The aim here is to find the pressure that gives Ba (bcc) a volume per atom of 47.02 Å³, within 2.00 Å³. I ran the calculations with PBEsol in the unnamed code. The available settings are -2, -1, 0, 0.3, 0.7, 1.5, 3, 5 and 10 GPa. No runs are possible between or beyond these values.

My first run was at 0 GPa. It gave 58.22 Å³. At this point the result was too high. It is known that pressure lowers the volume per atom, and that told me which side to search on. The next setting was 1.5 GPa, with a result of 50.79 Å³. A straight line through the last two runs reaches the target at about 2.26 GPa. The nearest setting available is 3 GPa, and it gave 45.73 Å³. Since this lies within the tolerance, no further runs were needed. The search took three runs in total.